The search covers 9 crystals of space group Amm2. Target: a band gap of 1.1 eV, within 0.1 eV. Each run is one r2SCAN calculation in VASP for one candidate.

We already know the mean nearest-neighbour distance of every candidate from earlier calculations. Here they are.

| candidate | mean nearest-neighbour distance (Å) |
|---|---|
| Nb6PbS16 | 2.3771 |
| Y5GaN6 | 2.2150 |
| Ba3SrTi2O8 | 2.1813 |
| TaNb2BiO10 | 1.8894 |
| HfTiAl4O10 | 1.8632 |
| KHf2FeO6 | 2.0630 |
| ZrSnPb2O6 | 2.1053 |
| Zr3HfO8 | 2.0682 |
| ZrHf3Al12 | 2.8142 |

Earlier results for crystals of space group Amm2 show that a larger mean nearest-neighbour distance mostly goes with a smaller band gap. This guides the choice.

We start with Ba3SrTi2O8. The result is 2.3 eV. This is too high. So the next crystal should have a larger mean nearest-neighbour distance. We take Nb6PbS16, with mean nearest-neighbour distance 2.3771 Å. It gives 0.0 eV. A straight line through the last two results reaches the target at a mean nearest-neighbour distance near 2.2835 Å. The closest candidate still left is Y5GaN6 (2.2150 Å), which gives 1.1 eV. This crystal meets the target of 1.1 eV. The search ends after three runs.